### Target formation energy of Ta3Mn3Sb2 (Pmm2) and the corresponding share of Mn replaced by Hf

For Ta3Mn3Sb2 (Pmm2), the share of Mn replaced by Hf that brings the formation energy to -0.0393 eV/atom within 0.0100 eV/atom was sought through calculations with PBE in VASP. Results can be obtained at 0, 33.3, 66.7 and 100 %, and at no other settings.

A first run was made at 66.7 % and gave -0.0709 eV/atom. As the value was too low and the direction of change was not yet known, a second run was made at 33.3 %. It gave -0.0168 eV/atom. Between 33.3 % and 66.7 %, two neighbouring settings, the target of -0.0393 eV/atom is passed, but neither result lies within the tolerance. The nearer one belongs to 33.3 % and amounts to -0.0168 eV/atom. On a straight line between the two, the target would be reached at about 47 %.